Among 13 sheets that contain hafnium, a crystal with an ionisation energy within 0.06 eV of 5.23 eV is sought. Each candidate is calculated in turn with PBE, using CP2K. The band gap of each candidate, known from earlier calculations, is listed below.

| candidate | band gap (eV) |
|---|---|
| HfS3 | 1.22 |
| HfPtSnSe6 | 0.84 |
| ZrHfSeS3 | 0.86 |
| Hf6Te5SeS6 | 0.50 |
| Hf3Se2S4 | 1.12 |
| ZrHf3S8 | 1.29 |
| Hf4TeSe4S3 | 0.61 |
| HfSnN2Cl2 | 1.31 |
| HfTiS4 | 0.51 |
| Hf2SnSe6 | 0.42 |
| ZrHf2TeSe4S | 0.19 |
| ZrHf2TeSe5 | 0.19 |
| HfPtS4 | 0.94 |

For sheets that contain hafnium, earlier results indicate that the ionisation energy is mostly higher where the band gap is larger. The choice of candidates follows this.

The first candidate is ZrHf3S8, with an ionisation energy of 6.63 eV.

The result exceeds the target. The next candidate therefore has a smaller band gap: Hf2SnSe6 (0.42 eV), which gives 5.95 eV.

This is too high, so a crystal with a smaller band gap is next: ZrHf2TeSe4S, with a band gap of 0.19 eV. It gives 5.23 eV.

With a result inside the tolerance, this is the crystal sought, found after three runs.